Tuning the lattice parameter b of As2S3 (single layer) by share of S replaced by Se

This search looks for the share of S replaced by Se that brings the lattice parameter b of As2S3 (single layer) to 12.0815 Å. A deviation of up to 0.0400 Å is accepted. All runs use PBE in GPAW. Runs were possible only at the settings 0, 33.3, 50, 83.3 and 100 %.

We begin at 50 %. The result is 11.7073 Å. This is too low. One run does not show which direction to go, so a second run is made at 0 %. It gives 11.3598 Å.

That step led away from the target. So the next setting is 83.3 %, in the opposite direction. The result is 11.8587 Å. The result moved toward the target but fell short. We continue to 100 %. This gives 12.0620 Å. This value meets the target of 12.0815 Å within the tolerance. The search is complete.